Our task is to find a crystal. It should have a maximum zone-centre phonon frequency without LO shift of 838.9 cm⁻¹, within 30.0 cm⁻¹. The candidates are 10 crystals that contain silicon, and we calculate them one by one with PBEsol in Quantum ESPRESSO.

Each candidate has a known mean atomic mass. The following table lists them.

| candidate | mean atomic mass (u) |
|---|---|
| SiGe3 (P-6m2) | 61.5 |
| Fe3RuSi4 (R3) | 47.6 |
| PdSiGe (I-4m2) | 69.0 |
| SiGeO4 (C222_1) | 27.5 |
| VMoSiC (P3m1) | 46.7 |
| SiGeN2O (Cm) | 28.9 |
| SnSiO4 (P2_1/c) | 35.1 |
| BaSi (Cmcm) | 82.7 |
| NiPdSi2 (P4mm) | 55.3 |
| HfSi5C6 (P3m1) | 32.6 |

Earlier results for crystals that contain silicon show a trend. Those with a higher mean atomic mass mostly have a lower maximum zone-centre phonon frequency without LO shift. We use this to guide our choice.

Our first choice is SiGeO4. For it we obtain 1094.2 cm⁻¹. This result is too high. So we pick a crystal with a higher mean atomic mass. We choose VMoSiC, whose mean atomic mass is 46.7 u. It gives 655.2 cm⁻¹. A straight line through the last two results puts the target at a mean atomic mass of about 38.7 u. Of the remaining candidates, SnSiO4 comes nearest (35.1 u), and it gives 819.5 cm⁻¹. This is the crystal we were looking for. The search stops here.